**The pressure that gives Al5Cu (Pmmn) a chosen lattice parameter a**

For Al5Cu (Pmmn), the aim is to locate the pressure at which the lattice parameter a equals 2.8397 Å within 0.0020 Å. The runs below were done with PBEsol in VASP. Calculations for this entry are available only at 0, 1.5, 3 and 4.5 GPa.

The search begins at 0 GPa, where the result is 2.8559 Å. Given that pressure usually shortens the lattice parameters, a result that is too high calls for a move toward 3 GPa. The run there gives 2.8236 Å.

By a linear estimate from the last two runs, the target should lie near 1.5 GPa. Using the closest available setting, 1.5 GPa, gives 2.8399 Å. The result lies within the allowed deviation from the target, so the search ends after three runs.